### A crystal with the target mean nearest-neighbour distance among crystals that contain sodium

I looked for a crystal among 14 crystals that contain sodium whose mean nearest-neighbour distance is 3.4480 Å, allowing 0.0500 Å either way, using PET-OMat-S in UPET 0.3.1 on one candidate at a time. I already have the mean atomic mass for all candidates, as follows.

| candidate | structure | mean atomic mass (u) |
|---|---|---|
| K3NaCr2O8 | P-3m1 | 26.59 |
| NaCoO2 | R-3m | 28.48 |
| NaBiTe2 | P4/mmm | 121.79 |
| Na6CS | P-6m2 | 22.75 |
| NaInPI | R3m | 73.92 |
| Na3YCl6 | R-3 | 37.06 |
| NaNbO3 | R-3 | 32.78 |
| Na2PtGeO4 | P-3m1 | 47.21 |
| Na2Li2ScNbN4 | Pm | 25.38 |
| KNaGeAs2 | Ima2 | 56.91 |
| NaSbO3 | R-3 | 38.55 |
| Na3AlGeSe | Ima2 | 41.26 |
| Na4SiGeO6 | Cm | 24.06 |
| K3Na3Bi2 | P-6m2 | 75.53 |

I rely on a trend seen in earlier results for crystals that contain sodium: those with a higher mean atomic mass mostly have a larger mean nearest-neighbour distance.

The first candidate is Na6CS, and its mean nearest-neighbour distance comes out as 2.6881 Å.

To bring the value up I go to a higher mean atomic mass: KNaGeAs2 at 56.91 u gives 2.7989 Å.

The result is too low. Next is K3Na3Bi2, whose mean atomic mass is higher at 75.53 u, and it gives 3.4430 Å.

So this is the one, found after three runs.